This search looks for the pressure at which the density of NaSbF6 (Fm-3m) comes to 3.296 g/cm³, within 0.020 g/cm³, using r2SCAN in VASP 6.6.1. For this question, the workflow performs runs at 0, 1.5, 3 and 6 GPa and at no intermediate setting.

At 0 GPa, the first calculation yields 3.034 g/cm³. The value so far is too low. Since pressure raises the density, the search moves to 1.5 GPa, which gives 3.172 g/cm³. A straight line through the two latest results meets the target near 2.8 GPa, so the next run uses 3 GPa and returns 3.285 g/cm³. That is within the tolerance, which ends the search after three runs.